**Finding the pressure that gives Nb4Pd3P8 (P-4m2) the density we want**

For Nb4Pd3P8 (P-4m2), we look for the pressure that brings the density to 6.863 g/cm³, within 0.020 g/cm³. Each run uses PBE in VASP. The settings we can actually compute are 0, 3, 6, 9 and 12 GPa, and that is the full list.

Our first try is at 12 GPa, and it comes out at 7.202 g/cm³. Right now we are too high. Here the physics helps: pressure raises the density. That points us to 6 GPa, which gives 6.988 g/cm³. A straight line through the last two runs hits the target at about 2.5 GPa. The nearest setting we can use is 3 GPa, and it gives 6.873 g/cm³. That falls inside the tolerance around the target, and we are done after three runs.